The aim here is to find the share of Hg replaced by Mg at which HgTe (zinc blende) attains a volume per atom of 33.657 Å³, to within 0.060 Å³. The answer comes from calculations with PBEsol, run in the unnamed code. Calculations are available only at the following settings: 0, 25, 50, 75 and 100 %.

The first run, at 100 %, gives 33.366 Å³. With the extreme setting of the first run giving too low a result, every remaining candidate lay on a single side of it. Of these, 50 % was tried next, and the calculation returned 33.897 Å³.

On a linear estimate from the last two runs, the target lies near 73 %. The nearest setting on offer is 75 %, with a result of 33.621 Å³. The result falls within the tolerance, which concludes the search.